**Tuning the in-plane stress of Ti2SiTe6 (C2/m) by biaxial strain in the (001) plane**

The aim is to find the biaxial strain in the (001) plane at which the in-plane stress of Ti2SiTe6 (C2/m) reaches 0.859 GPa, within 0.200 GPa. This is determined by a series of PBE+D3(BJ) calculations in VASP 6.6.1. Calculations are available only at the following settings: -2, -1, +1 and +2 %.

The initial setting is -1 %. This gives -1.051 GPa. So far the value is too low. It is known that more stretching needs more tensile stress. The search therefore moves to +2 %, and the result is 1.720 GPa. A linear estimate from the two latest runs gives approximately +1.1 %. The nearest available setting is +1 %, where the result is 0.948 GPa. The target of 0.859 GPa is thereby met within the tolerance, and the search stops here.